We search 11 crystals that contain aluminium for a crystal whose Fermi velocity is 5.85 ×10⁵ m/s to within 0.40 ×10⁵ m/s. Each candidate is calculated separately with PBE, using the unnamed plane-wave code.

The volume per atom of each candidate is known from earlier calculations and is listed in the table below.

| candidate | volume per atom (Å³) |
|---|---|
| TiAl2Co (I4/mmm) | 13.9 |
| Al2CoCu (Heusler) | 12.4 |
| AlCd (R-3m) | 20.1 |
| TiAl2Co (Heusler) | 13.9 |
| TaAlCu2 (P4mm) | 14.2 |
| YAl3 (Cu3Au type) | 19.4 |
| AlCu2Au (Heusler) | 14.2 |
| MgAl (R-3m) | 19.6 |
| TiAlCo2 (P4/mmm) | 12.4 |
| Al2Co (I4/mmm) | 12.9 |
| MnAl2Ag (P4/mmm) | 14.9 |

For crystals that contain aluminium, earlier results suggest that the Fermi velocity is mostly higher where the volume per atom is larger. We use this as a guide. We start with YAl3, which gives 7.34 ×10⁵ m/s. Because the last result is too high, the next choice is TaAlCu2, a crystal with a smaller volume per atom (14.2 Å³). It gives 5.70 ×10⁵ m/s. This matches the target of 5.85 ×10⁵ m/s within the tolerance, so this crystal is the one we were looking for, found after two runs.